# Finding the biaxial strain in the (001) plane that gives In2AsP (P-4m2) a chosen strain normal to the plane

The question here is at which biaxial strain in the (001) plane the strain normal to the plane of In2AsP (P-4m2) reaches -1.574 %, within 0.300 %. I answered it with GFN1-xTB calculations in tblite. The calculations can only be done at -2.4, -1.2, +1.2 and +2.4 %.

The search begins at -2.4 %. Here the result is 3.092 %. So far the result is too high. Since a crystal that is stretched in a plane usually gets thinner across it, the next setting should be -1.2 %. The run with -1.2 % gives 1.545 %. Following a straight line through the last two points, the target lies near +1.2 %. The next run is therefore at +1.2 %. It gives -1.641 %. This result is within the tolerance of the target. The search ends here.